To find the biaxial strain in the (11-20) plane at which ZnS (wurtzite) attains a mean nearest-neighbour distance of 2.308 Å, within 0.002 Å, we performed a series of PET-OMat-S+D3(BJ) calculations with UPET. Since runs are possible only at -3, -2, -1 and 0 %, the answer is restricted to these values.

We began at 0 %, where the calculation yields 2.330 Å. It is known that stretching a crystal usually moves its atoms apart. As the current result was too high, this pointed to −2 % as the next setting, and the run there gave 2.308 Å. This is close enough to the target of 2.308 Å to fall within the tolerance, which ended the search.